Search among crystals of space group C2/m for a given minimum direct gap

Among 9 crystals of space group C2/m, we search for one with a minimum direct gap of 0.38 eV, within 0.07 eV. Candidates are calculated one at a time with PBEsol in the unnamed code.

The table lists the volume per atom of the candidates, taken from earlier calculations.

| candidate | volume per atom (Å³) |
|---|---|
| NaRhS2O8 | 12.25 |
| Ba2LaNbO6 | 15.82 |
| Ba2TaBiO6 | 15.52 |
| Ga2O3 | 10.56 |
| Nb2O5 | 13.90 |
| CaC2 | 15.64 |
| NaAuO2 | 13.42 |
| AgRhS2O8 | 12.44 |
| LiMnO2 | 9.16 |

In crystals of space group C2/m, earlier results link a larger volume per atom mostly to a larger minimum direct gap. This trend guides which candidate comes next.

We start with Ga2O3, which gives 2.25 eV. This is too high, so a crystal with a smaller volume per atom is next: LiMnO2, at 9.16 Å³. It gives 0.35 eV. This lies within tolerance, so this crystal is the one sought.